**Selection of a crystal from crystals with the rock-salt structure for a set minimum direct gap**

The aim was to find which of 13 crystals with the rock-salt structure had a minimum direct gap of 3.9 eV, within 0.2 eV. The minimum direct gap was calculated with PBE0 in PySCF 2.15.1 for one candidate at a time. Structural relaxation had been carried out separately, with PBEsol, prior to these calculations. For all candidates, the mean atomic mass was available beforehand. The values are listed below.

| candidate | mean atomic mass (u) |
|---|---|
| NaF | 21 |
| KCl | 37 |
| SrTe | 108 |
| CaSe | 60 |
| NaI | 75 |
| NaBr | 51 |
| RbF | 52 |
| CaS | 36 |
| PbS | 120 |
| LiI | 67 |
| NaCl | 29 |
| GaN | 42 |
| CuCl | 49 |

Earlier work on crystals with the rock-salt structure had shown a general tendency for a higher mean atomic mass to accompany a smaller minimum direct gap, and the search followed this tendency.

Starting with CaS, the calculation gave 5.2 eV.

Being too high, the result led to the choice of RbF, a crystal with a higher mean atomic mass of 52 u, which yielded 8.6 eV.

The outcome for RbF did not follow the rule of thumb, showing that the mean atomic mass was only a partial guide, and the search continued. As the value exceeded the target, the next candidate was PbS, whose mean atomic mass was higher at 120 u. The result was 1.4 eV.

As the value fell short of the target, the next candidate was LiI, whose mean atomic mass was lower at 67 u. The result was 6.1 eV.

To lower the result, a candidate with a higher mean atomic mass was selected, namely SrTe (108 u). It gave 4.0 eV.

This crystal matched the target of 3.9 eV, and the search ended after five runs.